The target is an ionisation energy of 4.105 eV, within 0.100 eV, among 10 films with (11-20) faces. Calculations with HSE06@PBE in GPAW 26.7.0 were done for one candidate at a time. The crystal structures had already been relaxed with LDA before these calculations were done. The band gap of each candidate is already known from earlier calculations and is listed in the table below.

| candidate | crystal structure | film | band gap (eV) |
|---|---|---|---|
| LiBSe2(11-20) | P3m1 | 7.0 Å | 2.297 |
| Zn2CdSe3(11-20) | P3m1 | 4.0 Å | 3.187 |
| ZnCdSe2(11-20) | P3m1 | 8.1 Å | 2.759 |
| NaYAsBr(11-20) | R3m | 12.4 Å | 2.355 |
| K2ICl(11-20) | R-3m | 9.1 Å | 4.699 |
| MgSiO3(11-20) | R-3 | 4.7 Å | 5.668 |
| Zn2TeSe(11-20) | P3m1 | 8.2 Å | 2.891 |
| Y2Ga5In3N10(11-20) | – | 8 Å, Y at the surface | 2.300 |
| Ba2PCl(11-20) | R-3m | 6.8 Å | 1.235 |
| MgCdS2(11-20) | P3m1 | 8.1 Å | 3.599 |

Among films with (11-20) faces, previous results show that the ionisation energy is mostly higher where the band gap is larger, so the choice was guided by the band gap.

1. For the first candidate, MgCdS2(11-20), the ionisation energy is 7.011 eV.
2. Since the result is too high, I moved to Ba2PCl(11-20), whose band gap is smaller at 1.235 eV, and this gives 3.294 eV.
3. Since the result is too low, I moved to LiBSe2(11-20), whose band gap is larger at 2.297 eV, and this gives 5.298 eV.

The closest result obtained was 3.294 eV, for Ba2PCl(11-20). According to the trend in the results and the guiding rule, a band gap between 1.235 eV and 2.297 eV would be needed, but no candidate left to try had a value in that range, and so the search was brought to an end at this point.